# Search over the share of S replaced by Te for a specified volume per atom in CaS (rock salt)

This workflow searches for the share of S replaced by Te that brings the volume per atom of CaS (rock salt) to 30.40 Å³ (tolerance 0.50 Å³). Each run is an SCAN calculation in VASP. Calculations can be carried out only at 0, 25, 50, 75 and 100 %, so any answer is restricted to these settings.

We start at 100 %, which gives 32.31 Å³. The first run used a setting at the end of the available range, and its result was too high. Only settings on one side therefore remain, and the next to try is 50 %, which gives 27.97 Å³.

Drawing a straight line through the two most recent points suggests about 78 %. The closest setting that can be used is 75 %, yielding 30.22 Å³. As this falls within the tolerance, the search is complete after three runs.

The table below lists every run described above, in the order in which it was carried out.

```
share replaced (%)  volume per atom (Å³)
100                                32.31
50                                 27.97
75                                 30.22
```